Which of 11 crystals of space group R-3 has an elastic constant C11 of 375.6 GPa, within 8.0 GPa? We calculate the elastic constant C11 for one candidate at a time with PET-OMat-S+D3(BJ) in UPET 0.3.1.

From earlier calculations, we have the following values of volume per atom for the candidates.

```
candidate	volume per atom (Å³)
LuScB2S6	19.6
BiSbI6	41.2
YScB2S6	20.1
HgSnS3	22.6
ZnSnS3	21.0
Na2SnTeO6	11.8
Al6MoO12	9.1
Na2MoSnO6	11.8
Cu2GeCl6	21.2
LaScB2S6	21.5
ScInB2S6	19.0
```

Among crystals of space group R-3, earlier results indicate that the volume per atom and the elastic constant C11 tend to move in opposite directions. This is used to guide the choice.

1. The search opens with YScB2S6, and its elastic constant C11 is 131.3 GPa.
2. That is too low, so we turn to a crystal with a smaller volume per atom: Al6MoO12, whose volume per atom is 9.1 Å³. It gives 377.0 GPa.

So this crystal is the one sought, found in two runs.